Locating a crystal of required minimum direct gap among crystals of space group R-3m

Problem: from 12 crystals of space group R-3m, find a crystal with a minimum direct gap of 1.490 eV (tolerance 0.100 eV). The minimum direct gap is computed with r2SCAN in VASP for one candidate at a time.

Known mean atomic masses of the candidates:

| candidate | mean atomic mass (u) |
|---|---|
| Li5NCl2 | 15.0 |
| CaAs2C | 50.5 |
| Rb2Sn2O3 | 65.2 |
| CuRhO2 | 49.6 |
| CuBiS2 | 84.2 |
| AlCuSe2 | 62.1 |
| BAs | 42.9 |
| Mg3ZnS4 | 33.3 |
| RbN3 | 31.9 |
| RbNbN2 | 51.6 |
| MgZrN2 | 35.9 |
| Rb2CdSeSO6 | 44.6 |

For crystals of space group R-3m, earlier results suggest that a higher mean atomic mass usually comes with a smaller minimum direct gap, so the choice follows that trend.

1. First, BAs is calculated, with a minimum direct gap of 2.338 eV.
2. This is too high, so a crystal with a higher mean atomic mass is taken next: RbNbN2, with 51.6 u. It gives 1.545 eV.

With a result this close to 1.490 eV, this crystal is the one looked for, and the search is complete.